To find which of 12 crystals with the rutile structure reaches a volume per atom of 9.509 Å³ within 0.600 Å³, the volume per atom is calculated for one candidate after another with PBE+D3(BJ) in VASP. The following table gives the known mean atomic mass of every candidate.

| candidate | mean atomic mass (u) |
|---|---|
| CaBr2 | 67 |
| SiS2 | 31 |
| WO2 | 72 |
| AuO2 | 76 |
| SnO2 | 50 |
| ZnF2 | 34 |
| SnS2 | 61 |
| MgF2 | 21 |
| AgF2 | 49 |
| TaS2 | 82 |
| MnO2 | 29 |
| SiO2 | 20 |

Trend from earlier results, limited to crystals with the rutile structure: higher mean atomic mass, mostly larger volume per atom. Candidates are picked accordingly.

Starting with SnO2 gives a volume per atom of 12.411 Å³. This is too high, so the next candidate has a lower mean atomic mass: ZnF2, with 34 u. It gives 12.002 Å³. Too high. The next choice is MnO2, whose mean atomic mass is lower at 29 u. It yields 9.414 Å³. This is the crystal that was looked for, after three runs.